In this example we search for a value of the pressure. At that value, the minimum direct gap of Al2GaBN4 (P3m1) should be 5.612 eV, give or take 0.020 eV. We use GLLB-SC in GPAW for every run. The structures used here were not relaxed with the same method. They were relaxed beforehand with PBEsol. Only the following settings can be chosen for a run: 0, 3, 6, 9 and 12 GPa.

First we try 0 GPa. We obtain 5.301 eV. A result that is too low at the outermost setting leaves only one direction open. The subsequent run therefore used 3 GPa, for which the value was 5.415 eV. The last two runs define a straight line. That line hits the target near 8.2 GPa. We run at 9 GPa, the nearest setting, and obtain 5.626 eV. That is what we wanted. The target of 5.612 eV is reached within the tolerance, and the search ends after three runs.